The 9 crystals of space group P6_3/mmc considered here are calculated one at a time with optB88-vdW in CP2K, until one gives a volume per atom of 8.932 Å³ within 0.400 Å³.

The known mean atomic masses of the candidates are as follows.

| candidate | mean atomic mass (u) |
|---|---|
| WO2 | 72 |
| Ti3AlC2 | 32 |
| InSe | 97 |
| ScN | 29 |
| BN | 12 |
| Ti3AlGe2 | 53 |
| Ti3AlSi2 | 38 |
| CaGa2 | 60 |
| BaTiO3 | 47 |

Within crystals of space group P6_3/mmc, earlier work shows that a larger volume per atom is mostly found together with a higher mean atomic mass, and candidates are chosen accordingly.

The first candidate is CaGa2, with a volume per atom of 21.675 Å³. The value lies above the target, so BN, whose mean atomic mass of 12 u is lower, is calculated next, giving 9.056 Å³. The result falls within the tolerance of the target, so this is the crystal being sought.